Target: a strain normal to the plane of -0.88 % for PtRhMo2 (Pmm2), within 0.20 %. Setting: biaxial strain in the (100) plane. Method: PBEsol in GPAW. Calculations are available only at -1.6, -0.8, +0.8 and +1.6 %.

Run one uses -0.8 % and gives 1.04 %.

So far the value is too high. The next setting is +0.8 %, chosen because a crystal that is stretched in a plane usually gets thinner across it. It gives -0.87 %.

This is within the tolerance of the target, so the search stops.